Picking one of the crystals of space group P4/mmm by its maximum zone-centre phonon frequency without LO shift

I was looking for one among 13 crystals of space group P4/mmm with a maximum zone-centre phonon frequency without LO shift of 265.4 cm⁻¹, to within 20.0 cm⁻¹. Each candidate was calculated in turn in UPET 0.3.1 using PET-OMat-S. I started from the mean nearest-neighbour distance values that earlier calculations had produced for the candidates:

| candidate | mean nearest-neighbour distance (Å) |
|---|---|
| RuW | 2.751 |
| NiSi2 | 2.362 |
| Fe5Co4Ni | 2.458 |
| K2PtBr4 | 2.756 |
| Li3La | 3.204 |
| TaVFe2 | 2.501 |
| ZrAlC2 | 2.232 |
| Al6CoPtRu4 | 2.570 |
| Y2InPdSn4 | 3.169 |
| TaNbMo6 | 2.659 |
| SrCoCO2 | 2.075 |
| LaTiSO2 | 2.249 |
| Sr2FePtO6 | 2.136 |

I relied on a trend seen in earlier results for crystals of space group P4/mmm: a larger mean nearest-neighbour distance mostly came with a lower maximum zone-centre phonon frequency without LO shift. First I calculated ZrAlC2. Its maximum zone-centre phonon frequency without LO shift was 659.2 cm⁻¹. That was too high, so I took a crystal with a larger mean nearest-neighbour distance next: Y2InPdSn4, with a mean nearest-neighbour distance of 3.169 Å. It gave 185.3 cm⁻¹. That was too low, so I took a crystal with a smaller mean nearest-neighbour distance next: K2PtBr4, with a mean nearest-neighbour distance of 2.756 Å. It gave 221.0 cm⁻¹. A linear estimate from the previous two results put the target at a mean nearest-neighbour distance near 2.242 Å. Next was LaTiSO2, whose mean nearest-neighbour distance of 2.249 Å was the closest left, and it came out at 446.6 cm⁻¹. From a linear estimate based on the last two results, the target corresponded to a mean nearest-neighbour distance of roughly 2.656 Å. The closest remaining candidate was TaNbMo6, at 2.659 Å, which gave 266.9 cm⁻¹. The result was within the tolerance, so the search among the crystals ended here after five runs.